Which of 13 crystals that contain indium has a Young's modulus of 73.4 GPa, within 7.0 GPa? To answer this, we run PBEsol calculations in the unnamed plane-wave code, one candidate at a time. Earlier calculations supply the formation energy for all candidates, and I list them here.

```json
[
  {"candidate": "AlGaInB5N8 (Pm)", "formation energy (eV/atom)": -0.5962},
  {"candidate": "AlGaInAs3 (C222_1)", "formation energy (eV/atom)": -0.2997},
  {"candidate": "Mg2GaIn3O8 (R-3m)", "formation energy (eV/atom)": -1.9804},
  {"candidate": "Al3GaIn2N6 (P3m1)", "formation energy (eV/atom)": -0.7380},
  {"candidate": "Al2In2As3P (Pm)", "formation energy (eV/atom)": -0.3148},
  {"candidate": "In5Sb3P2 (R3m)", "formation energy (eV/atom)": -0.0729},
  {"candidate": "Ga2InN3 (I-4m2)", "formation energy (eV/atom)": -0.3435},
  {"candidate": "Al3In3Sb2As3P (P31m)", "formation energy (eV/atom)": -0.2274},
  {"candidate": "YIn2Cu3O6 (C2/m)", "formation energy (eV/atom)": -1.5513},
  {"candidate": "Y4InAgHg2 (R-3m)", "formation energy (eV/atom)": -0.5255},
  {"candidate": "Al3GaIn2N6 (P1)", "formation energy (eV/atom)": -0.8244},
  {"candidate": "In7Au4Sb (P-43m)", "formation energy (eV/atom)": -0.2233},
  {"candidate": "AlIn2Sb3 (P-3m1)", "formation energy (eV/atom)": 0.0116}
]
```

Among crystals that contain indium, a higher formation energy mostly goes with a lower Young's modulus, according to earlier results. This guides which candidate I pick next. Our first calculation treats Ga2InN3 and gives a Young's modulus of 211.4 GPa. To bring the result down, we look for a crystal with a higher formation energy. AlIn2Sb3, at 0.0116 eV/atom, gives 34.7 GPa. The last two results suggest, by a straight line, a formation energy of about -0.0662 eV/atom for the target. Among the candidates left, In5Sb3P2 (-0.0729 eV/atom) is nearest, and its result is 58.4 GPa. Since the last value is too low, the next candidate is In7Au4Sb, with a lower formation energy of -0.2233 eV/atom. We obtain 50.1 GPa. With In7Au4Sb, the result moves the wrong way, contrary to the rule of thumb. This shows that more than the formation energy matters, so we keep searching. Since the last value is too low, the next candidate is Al2In2As3P, with a lower formation energy of -0.3148 eV/atom. We obtain 87.0 GPa. This is above the target, so we pick a crystal with a higher formation energy next: Al3In3Sb2As3P, with a formation energy of -0.2274 eV/atom. It gives 75.0 GPa. This matches 73.4 GPa within the tolerance, so the search ends here after six runs.